## Finding the biaxial strain in the (0001) plane at which SiO2 (P6_222) reaches a given strain normal to the plane

Which biaxial strain in the (0001) plane gives SiO2 (P6_222) a strain normal to the plane of 1.18 %, within 0.20 %? Runs with PBE in VASP 6.6.1 settle the question. Calculations are available only at the following settings: -2, -1, +1 and +2 %.

The first run, at +2 %, gives −2.42 %.

The result is too low, and because a crystal that is stretched in a plane usually gets thinner across it, the next setting is −1 %. It yields 1.18 %.

The result meets the target of 1.18 % within the tolerance, so no further run is needed. The search took two runs.